# K2AgF4 (I4/mmm): steering its strain normal to the plane with the biaxial strain in the (110) plane

The task is to find the biaxial strain in the (110) plane at which K2AgF4 (I4/mmm) has a strain normal to the plane of 2.3 %, within 0.2 %. Calculations with r2SCAN, run in VASP, provide the answer. The available runs cover -1.5, -0.75, +0.75 and +1.5 % and nothing in between.

We start at -0.75 % and obtain 1.1 %.
The value so far is too low. Since a crystal that is stretched in a plane usually gets thinner across it, the next setting to try is -1.5 %, which gives 2.2 %.
With the target reached within the tolerance, no further runs are needed. In total the search took two runs.